Which of 10 crystals of space group I4/mmm that contain palladium has a maximum atomic spin moment of 3.625 μB, within 0.100 μB? The maximum atomic spin moment is calculated for one candidate at a time with PBE in VASP.

From earlier calculations, the mean nearest-neighbour distance values are as follows.

\begin{tabular}{lr}
\hline
candidate & mean nearest-neighbour distance (Å) \\
\hline
Ni2Pd & 2.52 \\
Fe2PdPt & 2.68 \\
MnFe3Pd4 & 2.70 \\
FeCo2Pd2 & 2.51 \\
Fe2Pd3Pt2 & 2.67 \\
Ni5Pd3 & 2.61 \\
MnPd4 & 2.72 \\
MnNi2Pd & 2.62 \\
Co2Pd & 2.50 \\
Fe6Co4NiPd & 2.47 \\
\hline
\end{tabular}

Earlier results for crystals of space group I4/mmm that contain palladium show that those with a larger mean nearest-neighbour distance mostly have a larger maximum atomic spin moment. This guides the choice. Run 1 is MnPd4. Its maximum atomic spin moment is 3.826 μB. The result exceeds the target. Next is a crystal with a smaller mean nearest-neighbour distance, MnFe3Pd4 (2.70 Å), which gives 3.629 μB. This crystal meets the criterion, so no further candidates are checked.